The biaxial strain in the (001) plane is varied for Si2GeO6 (C2). The aim is a density of 3.141 g/cm³, with a tolerance of 0.010 g/cm³. VASP 6.6.1 computes each run with PBEsol. The search is limited to the settings 0, +1, +2 and +3 %.

First run: at +2 %, the value is 3.068 g/cm³. The value so far is too low. We know that stretching a crystal usually lowers its density. The next setting is therefore 0 %. It gives 3.170 g/cm³. The linear estimate from the last two runs is about +0.6 %. We run the nearest setting, +1 %. The result is 3.118 g/cm³. The target 3.141 g/cm³ lies between the results for 0 % and +1 %. No setting exists between these two. Neither result is within the tolerance. The best available is +1 %, giving 3.118 g/cm³. A line through both results meets the target at roughly +0.6 %.